For Cu2WS4 (P-42m), the number of layers is varied until the band gap equals 2.416 eV within 0.010 eV. Each run is an HSE06 calculation in VASP. The geometries used here come from an earlier relaxation with PBE+D3(BJ). The set of permitted settings is 1, 2, 3 and 4 layers. Runs outside this set are not possible.

The search starts at 3 layers, which gives 2.322 eV. Too low. To establish the direction, the next run is at 2 layers, which gives 2.414 eV. The result meets the target of 2.416 eV within tolerance. The search ends after two runs.